## Screening of crystals of space group Cmmm that contain sulfur for a specified density

Using PBE in VASP, we calculated the density for one candidate at a time in order to find which of 9 crystals of space group Cmmm that contain sulfur reaches 3.198 g/cm³ within 0.070 g/cm³.

Below, the candidates are listed together with their previously known mean atomic mass.

| candidate | mean atomic mass (u) |
|---|---|
| Mg3ZnS4 | 33.32 |
| NbInS2O2 | 50.64 |
| NbInS4 | 55.99 |
| TaInS2O2 | 65.31 |
| MgCdSn2S4 | 62.80 |
| TiSnS2O2 | 43.78 |
| HfSn3S4O4 | 60.57 |
| VInS2O2 | 43.65 |
| NbVS4 | 45.35 |

Earlier data for crystals of space group Cmmm that contain sulfur suggest that the mean atomic mass and the density vary together: where the mean atomic mass is higher, the density is mostly higher as well. The choice of candidates followed this pattern. HfSn3S4O4 was calculated first, with a density of 5.787 g/cm³. With the result above the target, the search moved to Mg3ZnS4, whose mean atomic mass is lower at 33.32 u, and obtained 3.153 g/cm³. As the value lies within the tolerance, this is the crystal sought, found after two runs.